Calculations with PET-OMAD-S in UPET 0.3.1 are made one candidate at a time, to find which of 9 crystals that contain vanadium has a Debye temperature of 214.1 K, within 20.0 K.

Previous calculations supply the mean nearest-neighbour distance for all of the candidates, collected here.

| candidate | structure | mean nearest-neighbour distance (Å) |
|---|---|---|
| Ta2V2CN3 | P-6m2 | 2.0964 |
| Li2TaVSe6 | R3 | 2.4237 |
| Ti4V3N7 | C2/m | 2.0429 |
| V2WC3 | P-62c | 2.1169 |
| Ta2VMoC4 | R-3m | 2.1593 |
| Ta2Nb2VN5 | C2/m | 2.1343 |
| HfVSiGe | Cm | 2.5236 |
| Hf2VCN2 | P3m1 | 2.1637 |
| Ti3VC2N2 | R3m | 2.0855 |

Previous results offer a hint for crystals that contain vanadium: where the mean nearest-neighbour distance is larger, the Debye temperature is mostly lower. The first candidate is Ta2V2CN3, and its Debye temperature comes out as 592.5 K. Above the target, then. Next in line is Li2TaVSe6, chosen for its larger mean nearest-neighbour distance of 2.4237 Å, and it gives 202.7 K. This crystal fits, and the search ends here.